This search looks for the biaxial strain in the (001) plane that brings the density of SnSb (rock salt) to 6.81 g/cm³. A deviation of up to 0.02 g/cm³ is accepted. All runs use r2SCAN in GPAW. Runs were possible only at the settings 0, +1, +2 and +3 %.

At +2 %, the calculation yields 6.70 g/cm³. The value obtained so far is too low. Since stretching a crystal usually lowers its density, the search moves to 0 %. This run gives 6.94 g/cm³. A linear estimate from the last two points puts the target near +1.1 %. We run at +1 %, the closest setting available. The result is 6.81 g/cm³. The result is within the tolerance. No further runs are needed.

The following table repeats each run from the text above in sequence.

```json
[
  {"strain (%)": 2, "density (g/cm³)": 6.70},
  {"strain (%)": 0, "density (g/cm³)": 6.94},
  {"strain (%)": 1, "density (g/cm³)": 6.81}
]
```